**Target band gap for ZnAl2O4 (spinel), varying the pressure**

Target: a band gap of 4.385 eV for ZnAl2O4 (spinel), within 0.020 eV, to be reached by adjusting the pressure. Runs use optB88-vdW in SIESTA 5.4.2. These calculations use structures previously relaxed with PBEsol. Calculations are available at 0, 3, 6 and 12 GPa and at no other settings.

Starting at 0 GPa: 4.262 eV. Since the first run was at the end of the range and already came out too low, the search can move in one direction only. 6 GPa gives 4.483 eV. A straight line through the last two runs reaches the target at about 3.3 GPa. The nearest available setting is 3 GPa, which gives 4.375 eV. Target reached within the tolerance after three runs, so no further runs are needed.